Which biaxial strain in the (001) plane brings the mean nearest-neighbour distance of Ta (bcc) to 2.851 Å, give or take 0.001 Å? The answer comes from r2SCAN calculations in the unnamed plane-wave code. The data set covers -1.5, -0.75, 0, +0.75 and +1.5 % and no intermediate settings.

The first run, at 0 %, gives 2.862 Å. It is known that stretching a crystal usually moves its atoms apart. With the current value too high, the next setting is -0.75 %, and it gives 2.857 Å. A linear estimate from the previous two runs gives about -1.65 %. Next comes -1.5 %, the nearest available setting, with 2.852 Å. Since this lies within the tolerance of the target, no further runs are needed.